### Setting the density of ZnCd2Te2Se (Imm2) by adjusting the biaxial strain in the (100) plane

We want the biaxial strain in the (100) plane at which ZnCd2Te2Se (Imm2) has a density of 5.761 g/cm³, give or take 0.010 g/cm³, and find it with LDA in CP2K. The set of possible runs is fixed: 0, +1, +2 and +3 %.

Starting at 0 %, the result is 5.890 g/cm³. The current value is too high. It is known that stretching a crystal usually lowers its density, so +2 % is the sensible next step. The run at +2 % gives 5.760 g/cm³.

This meets the target of 5.761 g/cm³ within the tolerance, so no further runs are needed. An interpolation between the runs puts exactly 5.761 g/cm³ at roughly +1.98 %.